This search looks among 10 crystals that contain palladium for one whose elastic constant C33 equals 160.5 GPa, within 4.0 GPa. Candidates are calculated one after the other with MACE-MPA-0 in MACE. The table below lists the volume per atom of each candidate, taken from earlier calculations.

```json
[
  {"candidate": "Al2Au3Pd3 (R-3m)", "volume per atom (Å³)": 16.80},
  {"candidate": "Cu3Pd3Sn2 (R-3m)", "volume per atom (Å³)": 15.51},
  {"candidate": "Ni2Pd (CdI2 type)", "volume per atom (Å³)": 12.63},
  {"candidate": "Ni3PdSi8 (P4/mmm)", "volume per atom (Å³)": 14.20},
  {"candidate": "V3Zn8Pd (P4/mmm)", "volume per atom (Å³)": 14.30},
  {"candidate": "CoNiPdSi6 (P3m1)", "volume per atom (Å³)": 14.19},
  {"candidate": "CoAg5Pd3Sn3 (P3m1)", "volume per atom (Å³)": 17.73},
  {"candidate": "AgPd2Sn (P4/mmm)", "volume per atom (Å³)": 17.50},
  {"candidate": "MnNi6Pd5 (P4/mmm)", "volume per atom (Å³)": 13.09},
  {"candidate": "AlPd8 (I4/mmm)", "volume per atom (Å³)": 15.20}
]
```

The choice of candidates is guided by earlier results for crystals that contain palladium: there, a larger volume per atom mostly comes with a lower elastic constant C33.

1. Starting with MnNi6Pd5, the calculated elastic constant C33 is 209.3 GPa.
2. Since the value is too high, a candidate with a larger volume per atom is chosen next. This is V3Zn8Pd, whose volume per atom is 14.30 Å³, and its result is 161.8 GPa.

This value matches 160.5 GPa within the tolerance, so this crystal is the one that was looked for.